Among 11 crystals that contain germanium, the aim is one with a longitudinal speed of sound of 4.3 km/s, within 0.1 km/s. Candidates are calculated one after another with GFN1-xTB in tblite 0.8.0.

The mean nearest-neighbour distance for each candidate, from earlier calculations:

```
candidate  structure  mean nearest-neighbour distance (Å)
SiGe4Sn5          Cm                                2.527
Si9GeSn6         R3m                                2.483
Ge5Sn2C         P3m1                                2.383
HfSi4GeN8        R3m                                1.891
SiGe3          P-4m2                                2.480
SiGe7           P3m1                                2.493
Si5Ge5Sn2       P3m1                                2.471
Si2Ge3Sn          Cm                                2.468
Si2Ge3C         P3m1                                2.250
GeC           P6_3mc                                2.004
Si2Ge2Sn         R3m                                2.494
```

Earlier results for crystals that contain germanium show that those with a larger mean nearest-neighbour distance mostly have a lower longitudinal speed of sound. I used this to choose the candidates.

I started with SiGe3. Its longitudinal speed of sound comes out as 5.3 km/s.

Above the target. SiGe4Sn5 has a larger mean nearest-neighbour distance, 2.527 Å, and gives 4.2 km/s.

That meets the target of 4.3 km/s, and the search stops after two runs.